The goal is to find, among 14 crystals of three elements, a crystal whose band gap is 1.88 eV to within 0.20 eV. The band gap was computed with PBE0 in VASP, candidate by candidate. For the geometries, I used structures that had already been relaxed with PBEsol, a different method.

For each candidate, the mean atomic mass is already available:

```
candidate,mean atomic mass (u)
Sc2GaN3 (P-3m1),34
Al3AsP2 (Cc),36
Al2BiAs (P3m1),84
MgZnSe2 (Fd-3m),62
YPtSb (half-Heusler),135
Cs2PtCl6 (Fm-3m),75
LiNbO3 (cubic perovskite),30
Al4Sb3As (R3m),69
SiGeO4 (F-43m),27
ZrSi2O6 (C222),27
VInO4 (C2/m),38
Mg5Te3Se2 (I-4m2),66
Pb2TeSe (C2/m),155
VInO4 (I4_1/a),38
```

What helps here is that, in earlier results for crystals of three elements, a higher mean atomic mass has mostly come with a smaller band gap. So the mean atomic mass can guide which one to check.

The first candidate is Al2BiAs, and its band gap comes out at 0.85 eV. That's below the target. Next is MgZnSe2, whose mean atomic mass is lower at 62 u, and it gives 1.98 eV. This crystal fits 1.88 eV, which means the search is over after two runs.